**Tuning the Fermi velocity of GaCo (CsCl type) by pressure**

Target: a Fermi velocity of 2.71 ×10⁵ m/s for GaCo (CsCl type), within 0.01 ×10⁵ m/s. I vary the pressure and calculate with PBEsol, using the unnamed code. My choice is limited to 0, 5, 10, 15 and 20 GPa.

The first run, at 0 GPa, gives 2.65 ×10⁵ m/s. Since the first run sat at an extreme setting and gave too low a value, only one direction is left to search. The next run used 5 GPa. It gave 2.71 ×10⁵ m/s. This result is within the tolerance, so no further runs are needed.